This section searches 11 crystals that contain carbon for a density of 3.78 g/cm³, with a tolerance of 0.20 g/cm³. We compute the density of one candidate after another with PBEsol in VASP.

Each candidate comes with a known mean atomic mass, listed here.

| candidate | mean atomic mass (u) |
|---|---|
| Zr2Hf2PC3 (R-3m) | 75.80 |
| SiGeSnC3 (Cm) | 42.58 |
| Ti4C3N (Pm-3m) | 30.19 |
| TaNb2V3C6 (P-6) | 49.30 |
| Nb3GeSnC3 (Pmm2) | 63.26 |
| La6ZnGeC2 (P4/mmm) | 99.55 |
| VAlC2 (P6_3mc) | 25.49 |
| VMoC2 (P3m1) | 42.73 |
| SiPbC2 (R3m) | 64.83 |
| Cu4SiCS6 (C2) | 40.55 |
| Zr3NbC4 (R-3m) | 51.83 |

Earlier calculations on crystals that contain carbon reveal a trend: the crystals with a higher mean atomic mass mostly show a higher density as well. The search follows this trend. We take TaNb2V3C6 first and obtain a density of 7.42 g/cm³. Too high a value calls for a lower mean atomic mass. With 25.49 u, VAlC2 fits, and its calculation yields 3.67 g/cm³. With this crystal the search reaches its goal. It takes two runs in all.